This report covers a search among 11 crystals that contain lanthanum for a formation energy of −2.901 eV/atom within 0.100 eV/atom. Each candidate is calculated separately with optB88-vdW in SIESTA 5.4.2.

For guidance, the mean atomic mass of each candidate is known and tabulated here.

| candidate | mean atomic mass (u) |
|---|---|
| LaIn (CsCl type) | 127 |
| La6GaIn8Ge (I4/m) | 118 |
| LaScO3 (R-3c) | 46 |
| LaGaO3 (cubic perovskite) | 51 |
| La2ZnP2Te (P-6m2) | 89 |
| KLaTa2O6 (Fm-3m) | 64 |
| La2ScAlO6 (R-3) | 45 |
| La2In3Pt3 (Amm2) | 151 |
| BaSrLaRuO6 (R3) | 56 |
| La2Zn3Pt3 (Amm2) | 132 |
| LaAlO3 (I4/mcm) | 43 |

Guiding rule, from earlier results for crystals that contain lanthanum: the mean atomic mass and the formation energy mostly rise together, so a higher mean atomic mass points to a higher formation energy.

The search begins with La2In3Pt3, for which the result is −0.698 eV/atom.

This is too high, so a crystal with a lower mean atomic mass is next: La2ZnP2Te, with 89 u. It gives −1.021 eV/atom.

Too high. Moving to a lower mean atomic mass, LaAlO3 (43 u) is calculated and yields −3.668 eV/atom.

A straight line through the last two results puts the target at a mean atomic mass of about 56 u. Of the remaining candidates, BaSrLaRuO6 (56 u) is nearest. It gives −2.766 eV/atom.

The last two results, joined by a straight line, point to a mean atomic mass of roughly 54 u. Next: LaGaO3 (51 u), result −2.930 eV/atom.

The value agrees with −2.901 eV/atom within tolerance, which identifies this crystal as the one being searched for.